The question is this. At which biaxial strain in the (0001) plane does the minimum direct gap of AlGaInP3 (P3m1) reach 1.336 eV, within 0.020 eV? Calculations with PBE in SIESTA will answer it. The structures used here come from an earlier relaxation with PBEsol. The choice of setting is limited. A run can be made at -2, -1, 0, +1 and +2 % only.

At 0 %, the starting point, the value is 1.245 eV. The value is too low, but one run gives no direction. A further run at +2 % is needed. It yields 1.070 eV. Drawing a straight line through the last two points, we expect the target near −1.0 %. The run at −1 %, the nearest setting, gives 1.324 eV. The result is close enough to 1.336 eV. The search is complete after three runs.